Among 10 crystals of three elements, one with an effective electron mass of 0.856 mₑ, within 0.030 mₑ, was sought. Candidates were calculated one after another with PBEsol in GPAW. The minimum direct gap of each candidate was known from earlier calculations and is listed below.

```
candidate                  minimum direct gap (eV)
Sn2OF5 (C2/m)                                2.508
SiCO4 (P6_3mc)                               5.832
CaTiO3 (cubic perovskite)                    2.334
YScN2 (P3m1)                                 1.823
CsAu3S2 (P-3m1)                              1.927
NaBiS2 (I4_1/amd)                            0.856
ZnCdSe2 (R3m)                                0.634
MgSc2O4 (spinel)                             3.871
ScAl2N3 (Cmc2_1)                             2.838
Li4TiS4 (I-42m)                              2.777
```

For crystals of three elements, earlier results indicated that the effective electron mass was mostly larger when the minimum direct gap was larger. Candidates were picked on that basis.

The first calculation, for NaBiS2, returned 0.142 mₑ. The result lay below the target. The next candidate, MgSc2O4, had a larger minimum direct gap (3.871 eV) and gave 0.866 mₑ. With this result inside the tolerance, the crystal was identified and no further candidates were examined. The search used two runs.